The aim is to find the biaxial strain in the (0001) plane that brings the effective electron mass of W2Mo2Se5S3 (P3m1) to 0.547 mₑ within 0.006 mₑ, using PBE+D3(BJ) calculations performed in GPAW. The available runs are restricted to the settings -3, -2, -1 and 0 %.

The initial run is made at 0 % and gives 0.596 mₑ. Because the initial run was made at the extreme setting and its value was too high, the search could continue in one direction only. At -1 % the value is 0.548 mₑ. The result agrees with the target of 0.547 mₑ within the tolerance, so no further run is needed.